**The share of Cd replaced by Hg at which ZnCd5Te3Se3 (Cm) reaches a given lattice parameter c**

We seek the share of Cd replaced by Hg at which ZnCd5Te3Se3 (Cm) has a lattice parameter c of 10.7101 Å, to within 0.0030 Å, and determine it with SevenNet-l3i5 calculations in SevenNet. For this question the available settings are 0, 20, 60, 80 and 100 %, and the answer must be drawn from among them.

The search starts at 0 %, where the calculation gives 10.6703 Å. A value that is too low at the very edge of the range leaves only one side to search. Of the settings on that side, 60 % comes next. It gives 10.7086 Å. The result meets the target of 10.7101 Å within the tolerance, which ends the search after two runs.